This entry searches 10 crystals of space group P4/nmm for a Debye temperature of 594.40 K within 20.00 K. Each candidate is calculated in turn with PBEsol in VASP. Earlier calculations provide the mean nearest-neighbour distance for all candidates, as shown here.

```
candidate,mean nearest-neighbour distance (Å)
SrIF,2.7900
ZrTiAg,2.8273
LiAlSi,2.5796
KZnSb,2.9928
BaBrF,2.8985
VRuN,1.9994
BaIF,2.9765
PbClF,2.7008
MoSiAs,2.5494
BaClF,2.8031
```

In earlier results for crystals of space group P4/nmm, those whose mean nearest-neighbour distance is larger mostly have a lower Debye temperature. The selection follows this rule, restricted to crystals of space group P4/nmm. The search begins with BaBrF, whose Debye temperature comes out at 217.49 K. The result falls short of the target. Next is MoSiAs, whose mean nearest-neighbour distance is smaller at 2.5494 Å, and it gives 470.63 K. The next candidate, VRuN, has a smaller mean nearest-neighbour distance of 1.9994 Å and gives 687.44 K. Search ended without a match. The results so far and the search rule place the wanted crystal at a mean nearest-neighbour distance between 1.9994 Å and 2.5494 Å, but none of the untried candidates falls in that range. The closest result was that of VRuN, at 687.44 K.